We want the lattice parameter b of Pd4SiGe3 (Pm) to be 3.42 Å, give or take 0.01 Å. The setting we change is the pressure. Each run is an r2SCAN calculation in VASP. The calculations can be done at 0, 5, 10 and 20 GPa. No other settings are available.

We start at 0 GPa. The result is 3.51 Å. The last value was too high. Since pressure usually shortens the lattice parameters, the right move is toward 10 GPa. The result there is 3.42 Å. That falls within the tolerance. We are done after two runs.